I now ask what isotropic strain brings the volume per atom of ZnGeO3 (R-3) to 10.01 Å³, allowing a tolerance of 0.02 Å³. To find out, I carried out a series of PBEsol calculations in the unnamed code. The available data are limited to the settings -0.58, 0, +0.35 and +0.68 %.

I started the search at 0 %, where the value comes out as 9.91 Å³. It is known that a stretched lattice has more volume per atom. With the current value too low, this points me towards +0.35 %, where the result is 10.01 Å³. This lies within the tolerance of the target, so I end the search here, after two runs.